# A search among films that contain aluminium for a chosen minimum direct gap

I searched 14 films that contain aluminium for a minimum direct gap of 1.641 eV, allowing 0.100 eV. The calculations were made with PBEsol in the unnamed plane-wave code, one candidate after another. For each candidate, the mean nearest-neighbour distance has been calculated previously and is given in the following table.

| candidate | crystal structure | film | mean nearest-neighbour distance (Å) |
|---|---|---|---|
| GaAlSb2(110) | I-42d | 4.3 Å | 2.61 |
| Al3SbAsP(010) | Cm | 4.1 Å | 2.38 |
| AlInO3(10-10) | P6_3/mmc | 11.3 Å | 1.91 |
| AlGaO3(010) | Cc | 8.4 Å | 1.73 |
| AlBiO3(11-20) | R-3 | 5.0 Å | 1.90 |
| Zn7Al7As2P5S7(11-20) | – | 13 Å, As at the surface | 2.31 |
| AlGaInAs3(110) | C222_1 | 11.0 Å | 2.53 |
| Al2InAs2P(100) | I-4m2 | 4.1 Å | 2.39 |
| ScZnAlO4(11-20) | R3m | 4.8 Å | 1.87 |
| Al2CuAgTe4(100) | I-42m | 9.1 Å | 2.55 |
| Al4GaSb5(100) | Imm2 | 4.3 Å | 2.61 |
| AlAuTe2(11-20) | P3m1 | 8.8 Å | 2.63 |
| NbAlO4(010) | Pnc2 | 11.5 Å | 1.85 |
| AlIn2Cu3O6(010) | C2/m | 14.2 Å | 1.88 |

Earlier results for films that contain aluminium show that those with a larger mean nearest-neighbour distance mostly have a smaller minimum direct gap. I used this to guide the choice of candidates.

The first candidate was Al3SbAsP(010), for which the minimum direct gap came out as 1.859 eV. That is too high, so I took a crystal with a larger mean nearest-neighbour distance next: Al2InAs2P(100), with a mean nearest-neighbour distance of 2.39 Å. It gave 1.621 eV. This is the crystal I was looking for, so the search ends here.